Of 13 crystals that contain bromine, one was sought with a band gap of 5.2 eV, within 0.2 eV. The band gap was calculated candidate by candidate, using G0W0@PBEsol in VASP 6.6.1. Structures used here came from an earlier relaxation with PBE.

Known beforehand, the mean atomic mass of each candidate is listed below.

| candidate | structure | mean atomic mass (u) |
|---|---|---|
| CuBr | zinc blende | 71.7 |
| Na2BrCl | P4/mmm | 40.3 |
| CsSnBr3 | cubic perovskite | 98.3 |
| NaBr | rock salt | 51.4 |
| CsPbBr3 | cubic perovskite | 116.0 |
| Cs2PtBr6 | Fm-3m | 104.5 |
| Cs2Li2BrCl3 | P-4m2 | 58.2 |
| Cs2IBr | P4/mmm | 118.2 |
| CsLiBrCl | P4/nmm | 63.8 |
| Na3LiBr4 | P-43m | 49.4 |
| NaBr | CsCl type | 51.4 |
| K2IBr | P4/mmm | 71.2 |
| KBrO3 | R3m | 33.4 |

Earlier results for crystals that contain bromine showed that those with a higher mean atomic mass mostly had a smaller band gap. This guided the choice of candidates.

The first crystal calculated was Na2BrCl, with a result of 7.1 eV.

The last result was above the target. Next was CsLiBrCl, chosen for its higher mean atomic mass of 63.8 u, and it gave 6.4 eV.

A straight line through the last two results put the target at a mean atomic mass of about 104.1 u. Of those left, Cs2PtBr6 came nearest (104.5 u) and gave 3.5 eV.

Linear estimate from the last two results: target at a mean atomic mass of about 80.6 u. Closest remaining candidate was CuBr (71.7 u). Result: 1.2 eV.

CuBr went the wrong way, against the rule of thumb. The mean atomic mass evidently did not decide the result alone. Continued. To bring the value up toward the target, a lower mean atomic mass was tried: K2IBr, at 71.2 u, which gave 5.2 eV.

The value fell within the tolerance, so the search ended with this crystal.